Among 12 crystals of space group R-3m that contain boron, we look for one with a volume per atom of 8.750 Å³, within 0.200 Å³, calculating the volume per atom with PBEsol in VASP for one candidate at a time.

Below, the candidates are listed together with their known mean atomic mass.

| candidate | mean atomic mass (u) |
|---|---|
| NbB2 | 38.18 |
| Hf2BO | 95.95 |
| ReB2 | 69.28 |
| Al8Si5B | 26.22 |
| AlBN2 | 16.45 |
| BeB12C2 | 10.85 |
| TaAl2B6 | 33.31 |
| Hf2VB6 | 52.53 |
| VB2 | 24.19 |
| Ta2NbB6 | 57.74 |
| Lu2HfB6 | 65.92 |
| ReB3 | 54.66 |

Earlier work on crystals of space group R-3m that contain boron shows that their mean atomic mass and volume per atom mostly rise together: a higher mean atomic mass tends to mean a larger volume per atom. This informs our choice.

For AlBN2, the first candidate, we obtain 6.780 Å³. This is too low, so we turn to a crystal with a higher mean atomic mass: TaAl2B6, whose mean atomic mass is 33.31 u. It gives 8.702 Å³. This is within the tolerance of the target value, so this crystal is the one we were looking for, found after two runs.